The task is to find, among 14 crystals of four elements, one with a bulk modulus of 26.23 GPa within 6.00 GPa. Candidates are calculated one after another using SevenNet-l3i5+D3(BJ) in SevenNet. From previous calculations we already know the mean nearest-neighbour distance of each candidate. These values are collected in the following table.

\begin{tabular}{lrr}
\hline
candidate & structure & mean nearest-neighbour distance (Å) \\
\hline
GaInCu2O4 & P-6m2 & 1.91 \\
Li2CdGeSe4 & I-42m & 2.44 \\
Bi5SbTe5Se4 & Cm & 2.95 \\
In4TeSeS2 & Cm & 2.59 \\
Zn5TeSe2S2 & I-4m2 & 2.42 \\
LaTaSn2O6 & C2/m & 2.10 \\
MgTi2NiO6 & R3 & 1.91 \\
Mg7HgSe2S6 & Cm & 2.46 \\
Cs2HfI3Cl3 & R3m & 2.91 \\
GdY3Sc4O12 & Pm & 2.12 \\
MgZnGe2O6 & Pmc2\_1 & 1.93 \\
Ba2SnPbF8 & P4mm & 2.37 \\
TaNbBi2O8 & P2/c & 1.95 \\
BiSb3Te4S2 & Cm & 2.92 \\
\hline
\end{tabular}

To guide the choice, we rely on earlier results for crystals of four elements: where the mean nearest-neighbour distance is larger, the bulk modulus is mostly lower.

The first candidate is Mg7HgSe2S6, whose bulk modulus comes out at 55.77 GPa. The value lies above the target, and the next choice is therefore In4TeSeS2, with a larger mean nearest-neighbour distance of 2.59 Å. Its result is 27.26 GPa. This is the crystal we were looking for, so the search stops here.